The aim of this series is to determine at which strain along [010] under uniaxial stress the uniaxial stress of Al2In2P3N (Pmm2) reaches 1.840 GPa, within 0.400 GPa. Calculations with r2SCAN+SOC in the unnamed plane-wave code are used to answer this. The available settings are limited to -3, -1.5, +1.5 and +3 %, and calculations at intermediate values are not possible.

The initial run was made at -1.5 % and produced -2.153 GPa. The value obtained so far is too low. Since more stretching needs more tensile stress, the next run was made at +3 %, which gives 3.825 GPa. A straight line through the last two runs reaches the target at about +1.5 %. The nearest available setting is +1.5 %, which gave 1.995 GPa. This value agrees with the target of 1.840 GPa within the tolerance, and the search ends here.